## Solution: the biaxial strain in the (001) plane needed for a given volume per atom of In2TeS (Fmmm)

Problem: find the biaxial strain in the (001) plane for which the volume per atom of In2TeS (Fmmm) is 30.5 Å³, within 0.1 Å³. Method: calculations with r2SCAN, carried out in VASP. Keep in mind that the crystal can be computed at -1.6, -0.8, 0, +0.8 and +1.6 % only.

The search begins with a run at 0 %, which gives 30.2 Å³. It is known that stretching a crystal usually gives it more volume. Since the value so far is too low, this points the search toward +0.8 %, and that setting gives 30.5 Å³. This is within the tolerance of the target, so the search ends here.